## Choosing the pressure at which SiO2 (P3_221) attains a required minimum optical phonon frequency

At which pressure does the minimum optical phonon frequency of SiO2 (P3_221) reach 155.0 cm⁻¹, to within 2.0 cm⁻¹? Calculations with r2SCAN in the unnamed code are used to find out. The choice of settings is limited to 0, 4, 8 and 12 GPa, and no further values can be calculated.

The search starts at 0 GPa. The result there is 129.4 cm⁻¹.

With the first run already at an end of the range and its value too low, there was just one direction left to go. Moving that way to 8 GPa gave 154.1 cm⁻¹.

The result falls within the tolerance, so no further runs are needed. In all, two runs were made.